The aim is to find the biaxial strain in its plane at which the minimum direct gap of ZrHfSe2S2 (single layer) reaches 0.400 eV, within 0.020 eV. This is determined by calculations with PBEsol in VASP. No settings other than -2, -1, 0, +1 and +2 % are accessible to calculation.

At +2 %, the first run yields 0.885 eV. At the limit of the range the value obtained was higher than required. The search therefore moves inward to +1 %, for which the calculation gives 0.774 eV. A straight line through the last two runs reaches the target at about −2.4 %. The nearest available setting, −2 %, gives 0.398 eV. This satisfies the tolerance. In total the search comprised three runs.